We search 15 crystals of four elements for an electronic permittivity of 2.969, within 0.200. Candidates are calculated one by one with PBEsol in VASP 6.6.1. From earlier calculations, the candidates have these minimum direct gaps:

```
candidate            minimum direct gap (eV)
MgZn2Te2Se (I-4m2)                     1.352
Cs2TaNbO6 (Pmm2)                       2.686
ScAl2GaN4 (I-4)                        3.325
Ti2ZnCdO6 (R3)                         3.135
LiGaSiO4 (C2/m)                        3.537
Li6AsClO5 (F-43m)                      3.790
Ba2SrSO6 (Fm-3m)                       3.591
HfTiCd2O6 (R3)                         2.445
Hf2SiSnO8 (Pm)                         2.743
CaCdC2O6 (R-3)                         4.336
CaZrSeO2 (P4/mmm)                      2.399
Zn2Al3GaO8 (R-3m)                      3.551
KAg2PS4 (I-42m)                        1.701
CaZn2SeS2 (Imm2)                       1.798
LiAl3As2Se2 (P-4m2)                    1.758
```

For crystals of four elements, earlier results show that a larger minimum direct gap mostly goes with a lower electronic permittivity. This guides the choice.

1. The first candidate is LiAl3As2Se2. Its electronic permittivity comes out as 6.993.
2. The result exceeds the target, so a larger minimum direct gap is needed. CaCdC2O6 has 4.336 eV and gives 3.080.

This crystal fits. No further candidate is needed.